The lattice parameter c of Ni4GeSn (P-6m2) is to be brought to 5.053 Å, within 0.004 Å, by choosing the pressure. Each run is a PET-OMAD-S calculation in UPET 0.3.1. Calculations can only be run at the following settings: 0, 2.5, 5 and 7.5 GPa.

Starting at 2.5 GPa, the calculation gives 5.080 Å. At present the value is too high. It is known that pressure usually shortens the lattice parameters, so the search moves to 7.5 GPa. This gives 5.030 Å. A linear estimate from the last two runs puts the target near 5.2 GPa. We take the closest setting, 5 GPa, and obtain 5.054 Å. That lies within the tolerance, and the search is complete after three runs.